Searching films that contain cadmium for a target ionisation energy

Which of 9 films that contain cadmium has an ionisation energy of 5.81 eV, within 0.03 eV? Each candidate is calculated in turn. The calculations use PBE in GPAW 26.7.0. The table below shows the band gap for each candidate. These values come from earlier calculations.

```
candidate         crystal structure    film  band gap (eV)
Mg2ZnCdS4(11-20)               P3m1  10.1 Å          2.455
ZnCd2Te3(11-20)                P3m1   4.6 Å          2.031
ZnCdSe2(11-20)                  R3m   4.2 Å          2.090
CdZnS2(11-20)                   R3m   8.0 Å          1.954
ZnCdHg2S4(010)                   Cm   8.2 Å          1.254
ZnCdSeS(11-20)                 P3m1   6.1 Å          1.997
Cd4SeS3(010)                     Cm   4.2 Å          2.273
ZnCd4Te5(100)                  Imm2   9.2 Å          1.430
Cd2AsBr(11-20)                 P3m1   6.7 Å          1.107
```

Earlier results cover films that contain cadmium. In them, a higher ionisation energy usually accompanies a larger band gap. That trend guides which candidate comes next. The opening candidate is ZnCd2Te3(11-20), with a result of 5.44 eV. Too low. The next pick is Cd4SeS3(010), whose band gap is larger, at 2.273 eV. The result is 6.08 eV. A straight line through the last two results puts the target at a band gap of about 2.171 eV. Of the remaining candidates, ZnCdSe2(11-20) comes nearest, at 2.090 eV. It gives 5.82 eV. That is the crystal looked for. No further candidates are needed.